## Which of the titanium vacancies has the defect formation energy we want

We're looking through 14 titanium vacancies for a defect formation energy of 2.6 eV, with a tolerance of 0.5 eV. The defect formation energy of each candidate is calculated with PET-OMat-S in UPET 0.3.1 as we go. From earlier calculations we already know the outward shift of the neighbours of each candidate:

| candidate | crystal structure | defect | mean outward shift of neighbours (Å) |
|---|---|---|---|
| HfTi4C2N3 | Cm | Ti vacancy (site 1 of 4), cell of 29 atoms | 0.086 |
| TiIrSi2 | Pmc2_1 | Ti vacancy, cell of 31 atoms | -0.111 |
| HfTi2CN2 | P3m1 | Ti vacancy (next to 3 C and 3 N), cell of 23 atoms | 0.080 |
| Ba2ZrTiO6 | Fm-3m | Ti vacancy, cell of 39 atoms | 0.121 |
| Ti2Ag2SiGe | Pmn2_1 | Ti vacancy (7-fold site), cell of 23 atoms | -0.030 |
| Ti3Sb | Pm-3n | Ti vacancy, cell of 31 atoms | 0.008 |
| MgTiS3 | Cm | Ti vacancy (site 1 of 2), cell of 29 atoms | 0.044 |
| TiO2 | P2_1/c | Ti vacancy, cell of 23 atoms | 0.179 |
| ZrTi3Si4 | Pm | Ti vacancy (site 3 of 3), cell of 31 atoms | -0.044 |
| TiAl5CoMo | P4/mmm | Ti vacancy, cell of 31 atoms | -0.046 |
| Li2TiO3 | Immm | Ti vacancy, cell of 29 atoms | 0.193 |
| TiNbAlC | P-6m2 | Ti vacancy, cell of 31 atoms | 0.060 |
| BaTiO3 | P4mm | Ti vacancy, cell of 39 atoms | 0.208 |
| Ti2PdIrSi4 | Pm | Ti vacancy (site 2 of 2), cell of 31 atoms | -0.102 |

We can lean on earlier results here. For titanium vacancies, a larger outward shift of the neighbours mostly comes with a higher defect formation energy. Our first calculation is for the Ti vacancy in TiIrSi2, which comes to 1.3 eV. This undershoots. The search turns to the Ti vacancy in Ti2PdIrSi4, whose outward shift of the neighbours is larger at -0.102 Å. The result is 1.3 eV. Below the target. Next is the Ti vacancy in TiAl5CoMo, whose outward shift of the neighbours is larger at -0.046 Å, giving 2.5 eV. So this is the crystal we were looking for.